At which pressure does the Fermi velocity of Nb (bcc) reach 5.724 ×10⁵ m/s, within 0.008 ×10⁵ m/s? Calculations with PBEsol in VASP answer this. Only 0, 1.5, 3 and 6 GPa are possible as settings for the runs.

At 6 GPa, the first value is 5.876 ×10⁵ m/s. The first run used a setting at one end of the range, and its result was too high. Only settings on one side of it remain. The next run uses 3 GPa and gives 5.800 ×10⁵ m/s. Drawing a straight line through the last two results puts the target near 0.0 GPa. The next run is at 0 GPa, the nearest setting available, and gives 5.719 ×10⁵ m/s. This result is close enough to the target, so no further run is needed.